**A wanted density for YInPt2P (P4/nmm) by adjusting the pressure**

Sought: the pressure that brings the density of YInPt2P (P4/nmm) to 11.6 g/cm³, within 0.1 g/cm³. Each run uses PET-OMAD-S in UPET 0.3.1. The choice is limited to 0, 5, 10 and 15 GPa, since calculations are possible at these settings and at no others.

At 5 GPa, the first calculation gives 11.2 g/cm³.

It is known that pressure raises the density. Because the current value is too low, the next run used 15 GPa and obtained 11.9 g/cm³.

By a straight line through the last two runs, the target lies at about 10.7 GPa. Taking the nearest setting, 10 GPa, the result is 11.6 g/cm³.

That result is within the tolerance, and the search stops after three runs.

Taken together, the runs form the sequence shown in the table below, from first to last.

<table>
<tr><th>pressure (GPa)</th><th>density (g/cm³)</th></tr>
<tr><td>5</td><td>11.2</td></tr>
<tr><td>15</td><td>11.9</td></tr>
<tr><td>10</td><td>11.6</td></tr>
</table>